### Solving for the strain along [11-20] under uniaxial stress at which ScTe (P6_3/mmc) reaches a target density

Task: find the strain along [11-20] under uniaxial stress that brings the density of ScTe (P6_3/mmc) to 5.818 g/cm³. The result may deviate by 0.004 g/cm³. We compute with PBEsol in VASP 6.6.1. The available settings are -1.5, 0, +1.5 and +3 %. No others can be used.

The first run is at 0 %. It gives 5.870 g/cm³.

The value so far is too high. We know that stretching a crystal usually lowers its density. The next setting is therefore +3 %. It gives 5.817 g/cm³.

This is close enough. The search is complete after two runs.

An interpolation between the runs puts exactly 5.818 g/cm³ at about +2.94 %.